Matching an electron affinity within films with (110) faces that contain carbon

Among 10 films with (110) faces that contain carbon, one with an electron affinity of 3.164 eV (tolerance 0.070 eV) is wanted. Candidates are calculated singly with r2SCAN in VASP 6.6.1.

Known values of band gap from earlier calculations are collected here for all candidates.

| candidate | crystal structure | film | band gap (eV) |
|---|---|---|---|
| Al4CO4(110) | Cmc2_1 | 9.6 Å | 0.3 |
| CaC2(110) | I4/mmm | 10.8 Å | 1.8 |
| SrC2(110) | I4/mmm | 5.8 Å | 2.3 |
| SnC(110) | zinc blende | 5.3 Å, H-capped | 2.6 |
| C(110) | diamond | 13.8 Å, H-capped | 2.4 |
| SiC(110) | zinc blende | 15.4 Å, H-capped | 2.1 |
| TaC(110) | zinc blende | 6.8 Å | 0.3 |
| HfSi2C3(110) | Cmc2_1 | 14.9 Å | 0.7 |
| Mg2C(110) | antifluorite | 11.5 Å | 0.8 |
| Si2GeC(110) | I-42d | 3.5 Å | 0.9 |

In earlier results for films with (110) faces that contain carbon, the electron affinity is mostly smaller where the band gap is larger. The search relies on this within these crystals.

1. Starting with CaC2(110), we obtain an electron affinity of 3.345 eV.
2. Above the target, so the search turns to a larger band gap. SiC(110), at 2.1 eV, yields 3.187 eV.

This is the crystal the search was looking for.